## Searching among crystals of four elements for a crystal with a chosen band gap

The aim is to find which of 14 crystals of four elements has a band gap of 0.74 eV, within 0.10 eV, calculating one candidate at a time with N12 in VASP 6.6.1. Relaxation of the structures had been done with r2SCAN before this step. Each candidate comes with a known mean atomic mass, listed here.

```
candidate   structure  mean atomic mass (u)
TaNbIn2O8          P2                    53
Lu2ScAlO6        C2/m                    52
MgZnW2N4         Imm2                    64
Mg3ZnW4N8        C2/m                    62
ScPSe2S2           C2                    50
La2YCu3O6        C2/m                    54
FeCoRuGe        F-43m                    72
LaY2Cu3O6        C2/m                    50
FeCoRuGe         P3m1                    72
MgZn3W4N8        C2/m                    67
SrCaCu2P2       P-3m1                    53
MgGa2SiN4       I-42m                    31
MnCrCo2Ge2      P-3m1                    62
GaPSe2S2           C2                    54
```

Guiding the choice is a rule from earlier results for crystals of four elements: as mean atomic mass rises, band gap mostly falls. The first candidate is TaNbIn2O8, with a band gap of 3.38 eV. Since the result is above the target, FeCoRuGe (F-43m) is chosen next for its higher mean atomic mass of 72 u. Its result is 0.00 eV. Joining the last two results by a straight line gives a mean atomic mass of about 68 u. MgZn3W4N8, with 67 u, is nearest among those left and yields 0.41 eV. Since the result is too low, Mg3ZnW4N8 is chosen next for its lower mean atomic mass of 62 u, and it gives 0.72 eV. Being within the tolerance, this crystal concludes the search.